Finding the share of P replaced by Sb that gives AlGaAsP (R3m) the wanted density

We want to find the share of P replaced by Sb at which AlGaAsP (R3m) has a density of 4.656 g/cm³, within 0.050 g/cm³. The runs are done with LDA in SIESTA. Keep in mind that calculations are available only at 0, 33.3, 66.7 and 100 %, so the answer has to be one of these settings.

The calculation at 66.7 % comes out at 4.564 g/cm³.

The result falls short of the target. A second point is needed to see the trend, and at 100 % we find 4.790 g/cm³.

We have run out of settings. The results for 66.7 % and 100 %, two neighbours in the list, bracket the target of 4.656 g/cm³, but each misses it by more than the tolerance allows. The nearer one is 66.7 % with 4.564 g/cm³. Linear interpolation between the two suggests a value of about 80 % would hit the target.